## Matching a required ionisation energy within films with (100) faces

Of 10 films with (100) faces, which reaches an ionisation energy of 6.5 eV, within 0.1 eV? Calculations with PBE in GPAW 26.7.0 answer this, one candidate at a time. Structures were relaxed beforehand with PBEsol. The band gap of each candidate, known from earlier calculations, is listed below.

| candidate | crystal structure | film | band gap (eV) |
|---|---|---|---|
| NbNO(100) | I4_1md | 3.9 Å | 1.88 |
| Al2Ga2SbP2Cl3(100) | – | 10 Å, Sb at the surface | 1.35 |
| TeSe(100) | C2 | 22.3 Å | 0.26 |
| HfTiO4(100) | C2 | 7.3 Å | 3.20 |
| In2CuPS2(100) | I-4m2 | 8.0 Å | 0.33 |
| ZrTiO4(100) | I-4m2 | 9.7 Å | 2.31 |
| Mg2HgTe2Se(100) | Imm2 | 9.0 Å | 1.56 |
| TiGeO4(100) | Cmmm | 9.6 Å | 1.14 |
| SnPb3Te2Se2(100) | C2/m | 21.6 Å | 0.22 |
| Hf3Sn2O10(100) | – | 9 Å, Sn at the surface | 0.56 |

Within films with (100) faces, earlier results show band gap and ionisation energy mostly rising together, a larger band gap with a higher ionisation energy. This guides the search.

First candidate: HfTiO4(100). Its ionisation energy comes out as 7.7 eV.

This is too high, so the next candidate has a smaller band gap: ZrTiO4(100), with 2.31 eV. It gives 6.5 eV.

That is close enough to the target, and this crystal is the one looked for.